A search for a target minimum direct gap of MgZnCl4 (C2/m) by adjusting the biaxial strain in the (100) plane

The question here is which biaxial strain in the (100) plane brings the minimum direct gap of MgZnCl4 (C2/m) to 4.793 eV within 0.020 eV. It is answered with PBEsol+D3 calculations in SIESTA. At settings other than -1.6, -0.8, 0, +0.8 and +1.6 %, no runs could be done.

The search begins at 0 %, and the result there is 4.678 eV. This is too low, and one run does not show which way to go, so a second run is made at -0.8 %. It gives 4.798 eV.

This is within the tolerance, so the search ended after two runs. If the runs are interpolated, the setting for exactly 4.793 eV is about -0.767 %.